Calculations with PBE+D3(BJ) in CP2K are made one candidate at a time, to find which of 13 crystals of three elements has a density of 5.9 g/cm³, within 0.1 g/cm³. Known values of mean atomic mass for all candidates are collected below.

| candidate | mean atomic mass (u) |
|---|---|
| CaHgCl4 (P-4m2) | 63.74 |
| Ga2InN3 (I-4m2) | 49.38 |
| Ga2PN (Cm) | 46.11 |
| ZnCdTe2 (P3m1) | 108.25 |
| InCuTe2 (I-42d) | 108.39 |
| Ga2SeS (R3m) | 62.62 |
| Mg2SnS3 (Immm) | 43.92 |
| InAlSb2 (P3m1) | 96.33 |
| BaCd2Sb2 (P-3m1) | 121.13 |
| LaCuO2 (R-3m) | 58.61 |
| BPS4 (I222) | 28.34 |
| In2CdSe4 (I-4m2) | 93.99 |
| CaZn2Sb2 (P-3m1) | 82.87 |

Guided by earlier results for crystals of three elements, the search relies on the finding that those with a higher mean atomic mass mostly show a higher density.

The search starts with ZnCdTe2, which gives 5.6 g/cm³. Below the target, then. Next in line is BaCd2Sb2, chosen for its higher mean atomic mass of 121.13 u, and it gives 6.3 g/cm³. Going by a straight line through the last two results, the target should sit at a mean atomic mass of about 113.77 u. Next comes InCuTe2 (108.39 u), giving 5.9 g/cm³. That matches the target of 5.9 g/cm³, so this crystal is the one sought.